**Screening crystals of space group Pmm2 by longitudinal speed of sound**

This report follows a search among 10 crystals of space group Pmm2. The target is a longitudinal speed of sound of 4.9 km/s within 0.1 km/s, and we calculate each candidate with PET-OMat-S in UPET 0.3.1. The following table collects the mean nearest-neighbour distance of the candidates from earlier calculations.

```
candidate,mean nearest-neighbour distance (Å)
CuRu3,2.6129
CdHgTeSe,2.7570
MnFeNi5Pt,2.5149
Si3Sn4C,2.4425
InCu6Bi,2.6041
Mg2Zn2Te3S,2.5719
AlIn5P6,2.5092
TaWCN,2.2081
AlGaIn2As2P2,2.4794
In8Sb3As5,2.7244
```

Earlier results for crystals of space group Pmm2 show that those with a larger mean nearest-neighbour distance mostly have a lower longitudinal speed of sound, and this guides the choice.

The search begins with Mg2Zn2Te3S. Its longitudinal speed of sound is 3.9 km/s. The last value lies below the target, so the next candidate needs a smaller mean nearest-neighbour distance. We choose AlGaIn2As2P2 (2.4794 Å), which gives 4.9 km/s. This crystal meets the criterion, and the search closes.